FePd (NiAs type): vary shear strain between [1-100] and [0001] until the mean nearest-neighbour distance is 2.5854 Å (tolerance 0.0030 Å). Calculated with PBEsol using VASP 6.6.1. Runs are available only at 0, +1.8, +3.6 and +5.4 %.

Start at 0 %. Result: 2.6403 Å.
Result of the first run is above the target. That run already sat at the limit of the range, so the search can only move one way. +3.6 % gives 2.6030 Å.
Estimate by straight line: +5.3 %. Next run at +5.4 %: 2.5862 Å.
The result is close enough to 2.5854 Å. Search ends.